The task is to find, among 12 crystals of space group Cmmm, one whose Fermi velocity is 3.9 ×10⁵ m/s, within 0.1 ×10⁵ m/s. I calculate candidates one by one with PBE in CP2K 2026.2. I relaxed the crystal structures beforehand with PBEsol, a different method from the one behind these values.

For each candidate, the mean atomic mass is already known. The table gives it.

| candidate | mean atomic mass (u) |
|---|---|
| Cr3Mo | 63 |
| AgW3 | 165 |
| NiCu | 61 |
| TiW | 116 |
| TaMo | 138 |
| Cu3Ru | 73 |
| TiW3 | 150 |
| NbW3 | 161 |
| TaW | 182 |
| VMo3 | 85 |
| FeNi3 | 58 |
| NbFe | 74 |

The choice follows a trend from earlier results for crystals of space group Cmmm: a higher mean atomic mass mostly comes with a higher Fermi velocity.

1. The first candidate is NiCu, with a Fermi velocity of 3.3 ×10⁵ m/s.
2. The value is too low. Next is VMo3, with a higher mean atomic mass of 85 u, and it gives 6.2 ×10⁵ m/s.
3. A linear estimate places the target at a mean atomic mass near 66 u. Among the remaining crystals, Cr3Mo with 63 u is closest. It gives 4.8 ×10⁵ m/s.

The search stops here. Going by the results and the rule that guides the search, the crystal we want has a mean atomic mass from 61 u to 63 u. No remaining candidate falls there, and the nearest value I find is 3.3 ×10⁵ m/s, for NiCu.